Aim: find the biaxial strain in the (110) plane at which MgC2 (rutile) has a band gap of 2.84 eV (tolerance 0.01 eV). Method: r2SCAN, run in the unnamed code. Calculations are limited to the settings -0.8, 0, +0.8 and +1.6 %.

Starting at 0 % gives 2.91 eV.

That is above the target. With only one point the direction is unclear, so a second run at -0.8 %, giving 2.84 eV.

That meets the target of 2.84 eV within tolerance. No further runs needed.